The task is to locate the share of La replaced by Y at which La2Zr2O7 (Fd-3m) reaches a band gap of 5.48 eV, with a tolerance of 0.06 eV. Calculations were done with HSE06@PBE in GPAW. Structures used here had been relaxed beforehand with r2SCAN. Only the following settings can be checked: 0, 25, 50, 75 and 100 %.

A first calculation at 0 % returns 5.78 eV.

The first run used the setting at one end of the range, and its value came out too high. Only settings on one side remain, so 25 % is next. It gives 5.47 eV.

That is within tolerance of the target, so the search stops here.

An exact value of 5.48 eV would correspond to roughly 24.2 %, interpolated between runs.